Aim of this experiment: find the strain along [001] under uniaxial stress that brings the density of MnAlFeSb (P2_1) to 7.235 g/cm³ (tolerance 0.010 g/cm³). Method: PBE, as implemented in VASP. No settings other than -3, -1.5, 0, +1.5 and +3 % can be used for a run.

Run 1 is made at 0 %. Result: 7.291 g/cm³. Known from physics: stretching a crystal usually lowers its density. With the current value too high, the search moves to +3 % and obtains 7.169 g/cm³. A straight line through the last two runs reaches the target at about +1.4 %. The nearest available setting is +1.5 %, which gives 7.232 g/cm³. That is close enough to the target, and no further run is needed.